We look for the biaxial strain in the (0001) plane at which Na2LiF3 (P-3m1) has a minimum direct gap of 7.561 eV, within 0.020 eV. All runs use r2SCAN in Quantum ESPRESSO 7.5. Relaxation of the structures was done earlier, with PBE. The available settings are limited to -2, -1, 0, +1 and +2 %.

Starting at +1 % gives 7.375 eV. This falls short of the target. To learn the direction, we run at +2 % and get 7.277 eV.

A straight line through the last two runs reaches the target at about -0.9 %. The nearest available setting, -1 %, gives 7.552 eV. The run at -1 % gives 7.552 eV, which meets the target. The search ends after three runs.